**Matching a wanted band gap within crystals of space group Fm-3m: a computational search**

Using VASP 6.6.1 with HSE06, we calculate the band gap of 8 crystals of space group Fm-3m, one at a time, until one reaches 2.8 eV within 0.1 eV. The crystal structures were relaxed beforehand with PBE.

The table below gives the known mean atomic mass of every candidate.

```
candidate  mean atomic mass (u)
Ba2ZnMoO6                  53.2
Cd3WS6                     71.3
Ba2ScNbO6                  50.9
Cs2KScH6                   35.6
Sr2SnPbO6                  59.7
TaTlPb2O6                  89.6
K2PtBr6                    83.6
K2ReCl6                    53.0
```

Earlier results for crystals of space group Fm-3m show that those with a higher mean atomic mass mostly have a smaller band gap, which guides our choice among them.

Our first calculation, for Ba2ScNbO6, yields 4.1 eV.

To bring the value down, the search moves to a higher mean atomic mass and takes Cd3WS6 (71.3 u), which gives 0.0 eV.

Drawing a straight line through the latest two results gives a mean atomic mass of about 57.4 u. We calculate Sr2SnPbO6 (59.7 u) and obtain 1.1 eV.

The result is below the target. Next is K2ReCl6, with a lower mean atomic mass of 53.0 u, giving 2.9 eV.

This crystal fits the search, and no further candidates need to be checked.